Using PBEsol as run in VASP, calculations are performed for PbSe (rock salt) at several values of the thickness of a film with (110) faces until its ionisation energy lies within 0.006 eV of 4.701 eV. Only the settings 4.4, 8.7, 13.1 and 17.5 Å are available for the runs.

The search begins at 4.4 Å, where the result is 4.817 eV.

With the first run at an extreme setting and its value too high, all remaining choices lay on one side. Of these, 13.1 Å was taken next. Its result was 4.704 eV. The value now agrees with the target of 4.701 eV within the tolerance, and the search is complete after two runs.